Adjusting the pressure to set the volume per atom of SnPb (I-4m2)

The aim was to find the pressure that brings the volume per atom of SnPb (I-4m2) to 29.35 Å³, within a tolerance of 0.20 Å³, on the basis of PBE calculations carried out in SIESTA 5.4.2. Runs can be carried out only at 0, 1, 2 and 4 GPa, with no intermediate settings.

Starting at 0 GPa, we obtain 31.31 Å³. With the current value too high, the choice of the next setting follows from the fact that pressure lowers the volume per atom. Accordingly, 2 GPa is calculated next and yields 29.96 Å³. The last step went in the right direction but not far enough, so we continued further to 4 GPa, which gives 28.90 Å³. Although the target of 29.35 Å³ falls between the results for 2 GPa and 4 GPa, which are neighbours among the available settings, neither lies within the tolerance. We therefore report 4 GPa as the closest setting, with 28.90 Å³. A straight line through the two results crosses the target at about 3.2 GPa.